**Selection of crystals of three elements with a given shear modulus**

The aim is to find, among 10 crystals of three elements, one with a shear modulus of 28 GPa within 2 GPa. Candidates are calculated one after the other with PET-OMAD-S in UPET.

The mean nearest-neighbour distance of each candidate, known from earlier calculations, is listed below.

```
candidate              mean nearest-neighbour distance (Å)
MgCO3 (R-3c)                                          1.45
Li2ZnGe (F-43m)                                       2.63
Ti2CuAu (P4mm)                                        2.66
NaYS2 (R-3m)                                          2.77
MgPtSb (half-Heusler)                                 2.72
Ge4Se3S (P4/mmm)                                      2.72
Ga6Sb5P (Cm)                                          2.55
CdAgSb (half-Heusler)                                 2.84
ZrTi3C4 (Pm-3m)                                       2.21
K7NaS4 (P-43m)                                        3.11
```

Earlier results for crystals of three elements show that those with a larger mean nearest-neighbour distance mostly have a lower shear modulus. This trend guides the choice of candidates. We start with MgCO3, which gives 72 GPa. The result exceeds the target. The next candidate therefore has a larger mean nearest-neighbour distance: Ga6Sb5P (2.55 Å), which gives 28 GPa. This crystal meets the target of 28 GPa within the tolerance, and the search stops.